## Search for a target formation energy among crystals of space group I4/mmm

Which of 10 crystals of space group I4/mmm has a formation energy of -2.1457 eV/atom, within 0.1000 eV/atom? To answer this, the formation energy is computed with PBEsol, using the unnamed code, for one candidate at a time.

From earlier calculations, the mean nearest-neighbour distance is known for every candidate. The values are shown below.

| candidate | mean nearest-neighbour distance (Å) |
|---|---|
| Al2Co | 2.4813 |
| CoCu2 | 2.4520 |
| TaAl2Ru | 2.7415 |
| Ti2TaNbAl4 | 2.8032 |
| BaSrZrSnO6 | 2.2206 |
| Al2TlAgF8 | 1.9732 |
| Zr2Pb3O7 | 2.1881 |
| Cu2Sn | 2.6029 |
| HoIr2Sn2 | 2.7386 |
| MoSi2 | 2.5859 |

Earlier results for crystals of space group I4/mmm show that those with a larger mean nearest-neighbour distance mostly have a higher formation energy. This guides the choice of candidates. The calculation for CoCu2, the first candidate, gives 0.1269 eV/atom. Since the result is above the target, a crystal with a smaller mean nearest-neighbour distance is chosen next. This is Al2TlAgF8, whose mean nearest-neighbour distance is 1.9732 Å, and its result is -2.7737 eV/atom. Because the last result is too low, the search moves to a crystal with a larger mean nearest-neighbour distance, namely Zr2Pb3O7 (2.1881 Å). The result is -2.2155 eV/atom. This crystal meets the target of -2.1457 eV/atom within the tolerance, and the search ends after three runs.